PtRhMo2 (Pmm2): finding the biaxial strain in the (100) plane that gives the wanted density of states near the Fermi level

The task: find the biaxial strain in the (100) plane at which PtRhMo2 (Pmm2) has a density of states near the Fermi level of 0.797 states/eV per atom, within 0.005 states/eV per atom. We use r2SCAN in VASP for each run. The crystal structures were relaxed beforehand with a different method, PBEsol. Keep the available settings in mind. They are -1.6, -0.8, 0, +0.8 and +1.6 %, and nothing in between.

The first run, at -1.6 %, gives 0.777 states/eV per atom. The first run sat at one end of the settings, and the value was too low. There is nowhere to go but the other way. So the next run uses -0.8 %, which gives 0.800 states/eV per atom. That falls within the tolerance. We are done after two runs. To hit exactly 0.797 states/eV per atom, interpolation between the runs suggests about -0.904 %.